# Finding the biaxial strain in the (110) plane that gives MnNi (CsCl type) a chosen volume per atom

For MnNi (CsCl type), the volume per atom should reach 12.311 Å³, within 0.030 Å³. The task is to find the biaxial strain in the (110) plane at which this happens. Each run is a PBE calculation in GPAW. We were limited to runs at -1.2, 0, +1.2 and +2.4 %.

I started at -1.2 %. This gives 11.964 Å³. So far the result is too low. Since stretching a crystal usually gives it more volume, the next setting should be +1.2 %. The run with +1.2 % gives 12.320 Å³.

The result matches 12.311 Å³ within the tolerance. So the search stops after two runs. An interpolation between the runs gives about +1.14 % for exactly 12.311 Å³.